To see at which pressure ScNbO4 (P-4m2) attains a lattice parameter a of 3.5112 Å, within 0.0020 Å, we run a sequence of calculations with PET-OMat-S+D3(BJ) in UPET. The calculations are limited to a fixed set of settings, namely 0, 2, 4 and 8 GPa, and no values in between are available.

The first calculation is done at 0 GPa. It gives 3.5194 Å.

The value so far is too high. Since pressure usually shortens the lattice parameters, the next setting should lie on the side this indicates, and so we take 4 GPa, which gives 3.5015 Å.

If we draw a straight line through the last two points, it meets the target near 1.8 GPa. We take 2 GPa, the closest setting we have, and obtain 3.5103 Å.

With this the target of 3.5112 Å is reached within the tolerance, and the search ends after three runs.

It helps to have the runs side by side, so here they are in the order in which they were performed.

| pressure (GPa) | a (Å) |
|---|---|
| 0 | 3.5194 |
| 4 | 3.5015 |
| 2 | 3.5103 |